Picking a crystal from crystals that contain oxygen by its volume per atom

Which of 14 crystals that contain oxygen had a volume per atom of 14.137 Å³, within 0.200 Å³? To find out, we calculated the volume per atom of one candidate at a time, using CHGNet 0.3.0 in the chgnet package.

The mean atomic mass of each candidate was known beforehand and is listed below.

```json
[
  {"candidate": "La2TiRuO6", "structure": "P4/mmm", "mean atomic mass (u)": 52},
  {"candidate": "Re2MoO9", "structure": "P4/mmm", "mean atomic mass (u)": 51},
  {"candidate": "Ba2NbFeO6", "structure": "P4/mmm", "mean atomic mass (u)": 52},
  {"candidate": "GaInCuO4", "structure": "R3m", "mean atomic mass (u)": 45},
  {"candidate": "ZrTi2PbO6", "structure": "R32", "mean atomic mass (u)": 49},
  {"candidate": "TaAlO4", "structure": "Cmmm", "mean atomic mass (u)": 45},
  {"candidate": "La3YO6", "structure": "Pm", "mean atomic mass (u)": 60},
  {"candidate": "KHf2FeO6", "structure": "Amm2", "mean atomic mass (u)": 55},
  {"candidate": "Ba2SrTi3O9", "structure": "Cmmm", "mean atomic mass (u)": 43},
  {"candidate": "NaScO2", "structure": "R-3m", "mean atomic mass (u)": 25},
  {"candidate": "Ba2Fe2Se2Br2O", "structure": "I4/mmm", "mean atomic mass (u)": 80},
  {"candidate": "HfVO4", "structure": "Cmmm", "mean atomic mass (u)": 49},
  {"candidate": "Ba2SnPbO6", "structure": "Fm-3m", "mean atomic mass (u)": 70},
  {"candidate": "CuGeO3", "structure": "R-3", "mean atomic mass (u)": 37}
]
```

From earlier results we knew that, for crystals that contain oxygen, the volume per atom mostly rose with the mean atomic mass. So when we needed a larger volume per atom, we looked at candidates with a higher mean atomic mass.

The search started with La3YO6. The calculation gave 16.046 Å³. This was too high, so next we chose a crystal with a lower mean atomic mass: La2TiRuO6, whose mean atomic mass is 52 u. It gave 12.613 Å³. The last two results defined a straight line, which met the target at a mean atomic mass of about 56 u. We chose KHf2FeO6 (55 u) as the closest match and obtained 14.095 Å³. Since this matched the target of 14.137 Å³ closely enough, we had found the crystal we wanted.